### Which of the crystals of the Cu3Au type that contain silver has the wanted transverse speed of sound

This search goes through 11 crystals of the Cu3Au type that contain silver to find a transverse speed of sound of 1.8 km/s, within 0.1 km/s. We calculate the transverse speed of sound with PET-OMat-S in UPET for one crystal at a time. The table below lists the mean nearest-neighbour distance of every candidate, taken from earlier calculations.

| candidate | mean nearest-neighbour distance (Å) |
|---|---|
| Cu3Ag | 2.6603 |
| NiAg3 | 2.8261 |
| Ti3Ag | 2.8954 |
| InAg3 | 2.9952 |
| AgAu3 | 2.9350 |
| CuAg3 | 2.8504 |
| CaAg3 | 3.1155 |
| AgRu3 | 2.7452 |
| Fe3Ag | 2.6662 |
| CoAg3 | 2.8520 |
| AgMo3 | 2.8227 |

The choice follows a trend from earlier results for crystals of the Cu3Au type that contain silver: those with a larger mean nearest-neighbour distance mostly have a lower transverse speed of sound. The search starts with CaAg3, whose transverse speed of sound comes out as 1.1 km/s. The result lies below the target. We therefore turn to InAg3, whose mean nearest-neighbour distance of 2.9952 Å is smaller, and obtain 1.1 km/s. Since the value is too low, we choose CuAg3, with a smaller mean nearest-neighbour distance of 2.8504 Å. The calculation gives 1.6 km/s. A linear estimate gives a mean nearest-neighbour distance of about 2.7925 Å. AgMo3 comes nearest among the remaining candidates, with 2.8227 Å, and its result is 2.8 km/s. The result lies above the target. We therefore turn to NiAg3, whose mean nearest-neighbour distance of 2.8261 Å is larger, and obtain 1.8 km/s. This value meets the target of 1.8 km/s, so the search has found its crystal.